## Screening crystals of space group C2/m by volume per atom

We search 10 crystals of space group C2/m for a volume per atom of 9.67 Å³ within 0.60 Å³, computing one candidate at a time with GFN1-xTB in tblite.

The table gives the mean atomic mass, already known, for every candidate.

```
candidate  mean atomic mass (u)
Si3Sn2                       64
Ti2V2CN                      37
Ge                           73
Ti3CN2                       31
Ag2IBr                      106
ZrSi4GeN8                    28
AlB3As4                      45
HfGa4O8                      45
TaW6                        183
Pt2Se3S                     110
```

The choice follows a trend from earlier results for crystals of space group C2/m. Where the mean atomic mass is higher, the volume per atom is mostly larger as well.

1. For Pt2Se3S, the first candidate, you obtain 18.71 Å³.
2. The value is too high. Next is AlB3As4, whose mean atomic mass of 45 u is lower, and the result is 15.12 Å³.
3. The result lies above the target. You move to a lower mean atomic mass and pick ZrSi4GeN8 (28 u), which yields 9.64 Å³.

The value is close enough to 9.67 Å³, so this crystal is the answer.